For Zn4CdSe4S (Imm2), the shear strain between [001] and [100] is varied until the minimum direct gap is within 0.01 eV of 1.18 eV. The runs use PBE in GPAW 26.7.0. Before the present calculations, each structure was relaxed with r2SCAN. No runs can be made at settings other than 0, +1.2, +2.4 and +3.6 %.

The initial run is at 0 %. It gives 1.24 eV. The first run used the setting at one end of the range. Its value was too high. Only settings on one side are left, so +2.4 % is next. It gives 1.18 eV. This is within the tolerance, and the search ends here.